This search looked for the biaxial strain in the (001) plane that brought the band gap of HgI (I4/mmm) to 2.867 eV, within 0.020 eV, using G0W0@r2SCAN calculations in VASP. All crystal structures came from an earlier relaxation with HSE06+D3. Runs were possible only at -3, -2, -1 and 0 %.

At −3 %, the first result was 2.555 eV. Starting from an extreme setting gave a value that was too low. With every remaining setting on one side, −2 % was tried next, and the result was 2.709 eV.

From the last two runs, a linear estimate placed the target near −1.0 %. The closest setting that could be used was −1 %, where the value was 2.857 eV. The result matched the target of 2.867 eV within the tolerance, and no further runs were made.

The table below lists all runs described above, in the order in which they were made.

```
strain (%)  band gap (eV)
−3                  2.555
−2                  2.709
−1                  2.857
```